Finding the pressure that gives Al3CoNiCu (Cmcm) a specified lattice parameter a

This problem asks for the pressure that brings the lattice parameter a of Al3CoNiCu (Cmcm) to 4.11 Å, within 0.01 Å. Each run is a PBEsol calculation in the unnamed plane-wave code. A run may be performed at each of the settings 0, 3, 6 and 9 GPa, but at no other setting.

The initial calculation at 0 GPa yields 4.14 Å. The current value is too high. It is known that pressure usually shortens the lattice parameters, so the search continues with 6 GPa, which yields 4.09 Å. A linear estimate from the last two results places the target at about 3.6 GPa. The closest setting available, 3 GPa, gives 4.11 Å. This is within the tolerance, and the search ends here.